Tuning the effective hole mass of BiSbTe2Se (single layer) through the biaxial strain in its plane

We search for the biaxial strain in its plane that gives BiSbTe2Se (single layer) an effective hole mass of 0.558 mₑ within 0.020 mₑ. The effective hole mass is calculated with PBE in GPAW. Structure relaxation had been done separately with PBEsol. Only the settings -3, 0, +1.5 and +3 % are available for calculation.

Run 1 is at 0 % and gives 0.277 mₑ.

This value is too low. One run does not show which way to move, so a second run is made at +3 %. It gives 0.571 mₑ.

The target is met within the tolerance. The search ends with this run.

Exactly 0.558 mₑ corresponds to about +2.87 % when interpolated between the runs.